This section searches 13 crystals that contain tellurium for a transverse speed of sound of 2.11 km/s ± 0.03 km/s. Calculations use PET-MAD-S 1.6 in UPET, one candidate at a time.

For each candidate, the volume per atom from earlier calculations is listed below.

| candidate | structure | volume per atom (Å³) |
|---|---|---|
| Ge8Sn4Te8SeS3 | P3m1 | 27.6 |
| GeSnTeSe | Cm | 28.4 |
| Zn4Te3Se | I-42m | 27.0 |
| Cu5TeS4 | Cm | 18.5 |
| ZnCdTe2 | P3m1 | 31.8 |
| MgHgTeSe | P3m1 | 31.5 |
| GeSn2Te2Se | P3m1 | 29.9 |
| ZnCd2Te3 | Cm | 32.9 |
| Zn2TeSe | P3m1 | 25.6 |
| CuAg3Hg2Sn2Te8 | C2 | 33.1 |
| GaTe | rock salt | 25.2 |
| ZnCdTeSe | P3m1 | 28.7 |
| Cd2HgTe2S | P3m1 | 31.9 |

Earlier results for crystals that contain tellurium show that those with a larger volume per atom mostly have a lower transverse speed of sound. This guides the choice of candidates. The search starts with Zn2TeSe, which gives 2.19 km/s. This is too high, so a crystal with a larger volume per atom is next: Zn4Te3Se, with 27.0 Å³. It gives 2.12 km/s. Search complete: this crystal meets 2.11 km/s.